We have 12 crystals of three elements and want one with a formation energy of -1.277 eV/atom, give or take 0.100 eV/atom. Each candidate gets its own PBEsol calculation in VASP. The following table gives the known mean atomic mass of each candidate.

| candidate | structure | mean atomic mass (u) |
|---|---|---|
| Si3Ge4Pb | R3m | 72.7 |
| Zn3CdO4 | I-42m | 46.6 |
| CsAgCl2 | P4/nmm | 77.9 |
| Pb2TeSe | P3m1 | 155.2 |
| MgCuO2 | I4_1/amd | 30.0 |
| HfNbC2 | P4/mmm | 73.9 |
| Cd2PbS3 | Imm2 | 88.0 |
| Rb3KCl4 | Pm-3m | 54.7 |
| NaLi7F8 | Fm-3m | 14.0 |
| ZrTiGe | P4/nmm | 70.6 |
| TaCo6Ge6 | P6/mmm | 74.6 |
| LaYO3 | P-3m1 | 55.2 |

The search draws on a trend in earlier results for crystals of three elements. Those with a higher mean atomic mass mostly show a higher formation energy.

1. The search starts with Pb2TeSe. Its formation energy is -0.292 eV/atom.
2. That is too high, so we pick a crystal with a lower mean atomic mass: Cd2PbS3, with 88.0 u. It gives -0.493 eV/atom.
3. To bring the value down, we try ZrTiGe, with a mean atomic mass of 70.6 u, which is lower. It returns -0.501 eV/atom.
4. Since the value lies above the target, we choose Zn3CdO4 for its lower mean atomic mass, 46.6 u. Its result is -1.353 eV/atom.

The result meets the target of -1.277 eV/atom, so this crystal is the answer.